For Cd3TeSeS (P3m1) we are looking for the biaxial strain in the (0001) plane that gives a minimum direct gap of 0.44 eV, with a tolerance of 0.01 eV. The calculations use r2SCAN in VASP. The list of possible settings is short: -1.5, 0, +1.5 and +3 %. Nothing outside that list can be run.

First we try +1.5 %. The result is 0.50 eV. That is too high, and from one run we can't tell which way to go. So we try -1.5 % as well, which gives 0.36 eV. A straight line through the last two runs reaches the target at about +0.2 %. The nearest setting we can use is 0 %, and it gives 0.44 eV. That is within the tolerance, and the search stops after three runs.